**A search over the biaxial strain in the (001) plane for a target density of W2MoSe3S3 (Cm)**

Calculations with GFN1-xTB in tblite 0.8.0 are used to find a biaxial strain in the (001) plane for W2MoSe3S3 (Cm). At that setting, the density should equal 8.21 g/cm³ within 0.02 g/cm³. Only the settings -1.5, -0.75, 0, +0.75 and +1.5 % can be computed. Values between them are not available.

A first calculation at 0 % yields 8.15 g/cm³. The current value is too low. We recall that stretching a crystal usually lowers its density. This points to -0.75 % as the next setting, and the calculation gives 8.25 g/cm³. No available setting meets the target. The results for -0.75 % and 0 % enclose 8.21 g/cm³, yet both fall outside the tolerance. Of these, -0.75 % comes nearest, with 8.25 g/cm³. Linear interpolation places the target at about -0.45 %.